## Which strain along [1-100] under uniaxial stress gives Ge2Sb2Se5 (P-3m1) the wanted transverse strain?

The question here is at which strain along [1-100] under uniaxial stress the transverse strain of Ge2Sb2Se5 (P-3m1) reaches 0.172 %, within 0.030 %. Calculations with rev-vdW-DF2 in VASP answer it. Since the calculations can only be done at -1, -0.5, +0.5 and +1 %, the question really comes down to which of these settings gets closest.

The first run, at -1 %, gives 0.336 %. The current result is too high, and a crystal that is stretched in one direction usually shrinks across it. Putting those two together, the next setting to try was -0.5 %. It gave 0.160 %.

That is within the tolerance, so the search stops here. Exactly 0.172 % would lie at about -0.534 %, judging by interpolation between the runs.